**Searching crystals that contain tungsten for a given shear modulus**

The aim is a crystal with a shear modulus of 183.4 GPa, within 5.0 GPa, chosen from 14 crystals that contain tungsten. Candidates are calculated one by one with PET-OMat-S in UPET.

From earlier calculations I already know the formation energy of each candidate:

```
candidate   structure  formation energy (eV/atom)
InW3            Fm-3m                        0.60
TaW2Ge6          C222                        0.03
Pt6WMo2          C2/m                       -0.37
W2Mo2Si7Ge       P4mm                       -0.35
WGeC2            P3m1                        0.61
TiVW2N2        C222_1                       -0.60
TiW3Si8          Immm                       -0.36
Ta2WSi6          C222                       -0.40
Ta2WMoN4         Amm2                       -0.78
TiV2W         Heusler                        0.00
Ta2WMoSi8        Cmm2                       -0.40
TaW5N6             Pm                       -0.38
TaWMo2Si8        Cmm2                       -0.42
Ti4WCN4          P3m1                       -1.06
```

Among crystals that contain tungsten, a higher formation energy has mostly gone with a lower shear modulus in earlier results, so I let that steer the search.

1. For TaWMo2Si8, the first candidate, I find 152.4 GPa.
2. Since the value lies below the target, I choose a crystal with a lower formation energy. This is Ta2WMoN4 (-0.78 eV/atom), which gives 185.3 GPa.

The result lies within the tolerance of the target, which makes this the crystal I wanted.